### Search over share of Cd replaced by Mg for a target band gap in CdS (zinc blende)

At what share of Cd replaced by Mg does the band gap of CdS (zinc blende) come to 3.0 eV, within 0.1 eV? To answer this, we ran calculations with TM in VASP 6.6.1 at a sequence of settings. Only the settings 0, 25, 50, 75 and 100 % were available for runs, and no values between them have been computed.

Our starting point was 0 %, where the calculation gave 1.2 eV. Since the first result was too low and had come from a setting at the edge of the range, every remaining candidate lay on a single side of it. The search moved to 50 %, and this run gave 2.3 eV. From a linear estimate based on the last two runs we expected the target at about 82 %, so we ran at 75 %, the closest setting available, and obtained 2.9 eV. This lies within the tolerance, so the search ended here after three runs.

The following table gathers the runs covered so far and keeps them in the order in which they were done.

| share replaced (%) | band gap (eV) |
|---|---|
| 0 | 1.2 |
| 50 | 2.3 |
| 75 | 2.9 |